At which biaxial strain in the (0001) plane does the volume per atom of ZnTe (P6_3mc) come to 27.1 Å³, within 0.1 Å³? We answer this with bond-order calculations in LAMMPS 22 Jul 2025. Runs are available at -1, 0, +1 and +2 % and at no other setting.

A first calculation at +2 % gives 28.0 Å³.

It is known that stretching a crystal usually gives it more volume. As the present result is too high, the search continues with 0 % and finds 27.4 Å³.

Drawing a straight line through the last two results places the target near −1.0 %. We take −1 %, the nearest setting we can use, and obtain 27.1 Å³.

This is within the tolerance, so the search ends.

The following table records all runs of this study in the sequence in which we perform them.

```
strain (%),volume per atom (Å³)
2,28.0
0,27.4
-1,27.1
```